Among 10 crystals of three elements, I wanted to find one with a minimum direct gap of 6.19 eV, allowing 0.20 eV. Rather than calculating all of them, I computed the minimum direct gap with HSE06+D3(BJ) in the unnamed plane-wave code for one candidate after another. The geometries come from an earlier relaxation with PBEsol. For each candidate the mean atomic mass is already known. It is listed in the following table.

| candidate | structure | mean atomic mass (u) |
|---|---|---|
| SnSiO4 | Cmmm | 35.13 |
| Sc4InN5 | C2/m | 36.47 |
| YNbO4 | P-4m2 | 40.97 |
| BiVO4 | P4/nbm | 53.99 |
| K2TeCl6 | Fm-3m | 46.50 |
| LaNbO4 | P-4m2 | 49.30 |
| LuScO3 | R-3c | 53.58 |
| HfTiO4 | P-42_1m | 48.39 |
| SiGeO4 | C222_1 | 27.45 |
| NaLi4F5 | I4/mmm | 14.57 |

Earlier results for crystals of three elements show that those with a higher mean atomic mass mostly have a smaller minimum direct gap. I use this to guide the choice of the next candidate. A first calculation, for LuScO3, gives 4.75 eV. The result is below the target. Moving to a lower mean atomic mass, I took K2TeCl6, at 46.50 u, which gives 3.47 eV. Against the tendency I had assumed, K2TeCl6 moves the value away from the target. This shows that the mean atomic mass does not determine everything. The search continues. As the value is too low, I went on to SnSiO4, whose mean atomic mass of 35.13 u is lower. The calculation gives 4.04 eV. Too low. The next choice is therefore SiGeO4, with a lower mean atomic mass of 27.45 u. Its result is 6.31 eV. I stop here, since this crystal meets the target of 6.19 eV.